Calculations with LDA in GPAW 26.7.0 determine which biaxial strain in its plane brings the band gap of Ga3TeSeS (single layer) to 1.743 eV, within 0.010 eV. For this search, runs are limited to 0, +0.75, +1.5 and +3 %.

Run 1 is made at 0 %. Result: 1.767 eV.
The first run used the outermost setting and gave a value that is too high. Only settings on one side remain, so the next run uses +0.75 %. It gives 1.739 eV.
This meets the target of 1.743 eV within the tolerance, and the search is complete after two runs.
Interpolated between the calculated points, exactly 1.743 eV lies at about +0.643 %.